Searching crystals that contain zirconium for a given Debye temperature

Which of these 10 crystals that contain zirconium has a Debye temperature of 513.8 K, within 10.0 K? We calculate the Debye temperature one candidate at a time with PET-OMat-S in UPET 0.3.1.

Earlier calculations provide the volume per atom for every candidate, listed in the following table.

```
candidate    structure  volume per atom (Å³)
ZrCoSi2         Pmn2_1                14.273
ZrCoGe2         Pmc2_1                16.454
ZrNb3N4           Pmm2                11.192
ZrHf2WN4          P2/m                11.386
Zr5SnN6           C2/m                12.808
ZrHfN2            P2/m                11.901
ZrTi2NbN4       P4/mmm                10.729
ZrHfSn2O8           Pm                19.072
Zr3TiCo4Sb4      P-43m                18.475
Zr2Ta2VN5        P-6m2                11.020
```

Among crystals that contain zirconium, a larger volume per atom has mostly gone with a lower Debye temperature in earlier results. That guides which candidate we try. Starting with ZrCoSi2, we get 461.5 K. That is too low, so the next pick has a smaller volume per atom: Zr5SnN6, at 12.808 Å³. It gives 499.9 K. Drawing a line through the last two points, the target sits near a volume per atom of 12.278 Å³. ZrHfN2 comes closest with 11.901 Å³ and gives 519.1 K. That matches the target 513.8 K within the tolerance, so this is the crystal we wanted.